I want to find the biaxial strain in the (0001) plane at which MgZnSeS (P3m1) has a density of 3.50 g/cm³, within 0.01 g/cm³. For this, I run PBE calculations in GPAW 26.7.0. My calculations are restricted to the settings -1.5, 0, +1.5 and +3 %, so I cannot evaluate any value in between.

At -1.5 %, the first calculation yields 3.64 g/cm³.
The last run left the value too high. Given that stretching a crystal usually lowers its density, the next setting should be +1.5 %. With it I get 3.50 g/cm³.
The result lies within the tolerance. I end the search after two runs.